Using PBE in the unnamed plane-wave code, we calculate the elastic constant C12 of 9 crystals of space group R3m one by one until a value of 79.4 GPa, within 2.0 GPa, is found.

For each candidate, the mean nearest-neighbour distance from earlier calculations is given below.

| candidate | mean nearest-neighbour distance (Å) |
|---|---|
| SiSnC2 | 1.96 |
| Al4SbAsP2 | 2.44 |
| In4SbAsP2 | 2.63 |
| ZnBe3Te3S | 2.32 |
| Pb4TeSeS2 | 3.07 |
| V2MnCoSb2 | 2.47 |
| Ga4SbAsP2 | 2.44 |
| Ga4P3N | 2.23 |
| Al2Ga2Sb3As | 2.61 |

Among crystals of space group R3m, a larger mean nearest-neighbour distance mostly goes with a lower elastic constant C12, according to earlier results. The search uses this trend.

Al4SbAsP2 is calculated first and gives an elastic constant C12 of 40.5 GPa.

Being below the target, the result calls for a smaller mean nearest-neighbour distance. The next candidate, Ga4P3N at 2.23 Å, gives 67.0 GPa.

To raise the result, we select SiSnC2, with a smaller mean nearest-neighbour distance of 1.96 Å. Its value is 79.9 GPa.

The search is thus complete after three runs, with this crystal as the result.